Which of the crystals that contain oxygen reaches the wanted transverse speed of sound

Among 9 crystals that contain oxygen, one with a transverse speed of sound of 3.17 km/s (tolerance 0.04 km/s) is wanted. Candidates are calculated singly with MACE-MPA-0 in MACE.

The table lists the volume per atom of each candidate, taken from earlier calculations.

| candidate | structure | volume per atom (Å³) |
|---|---|---|
| Ba4CaO5 | I4/m | 20.3 |
| TiSiN2O | Cm | 13.2 |
| Zr2TiSnO8 | C222 | 14.0 |
| Sc2TeO6 | R-3 | 15.1 |
| LaCd2SbO6 | R-3 | 14.6 |
| TaVO4 | P2_1/c | 11.5 |
| Hf2VRuO8 | Cmm2 | 11.8 |
| Sr3Zr2RuO9 | P4/mmm | 14.1 |
| TaAlPb2O6 | P4/mmm | 12.7 |

In earlier results for crystals that contain oxygen, the transverse speed of sound is mostly lower where the volume per atom is larger. The search relies on this within these crystals.

The search begins with Zr2TiSnO8, whose transverse speed of sound is 2.84 km/s.

The value falls short. TaAlPb2O6, with a smaller volume per atom of 12.7 Å³, is tried next and gives 3.20 km/s.

This crystal meets the target of 3.17 km/s within tolerance, so the search stops.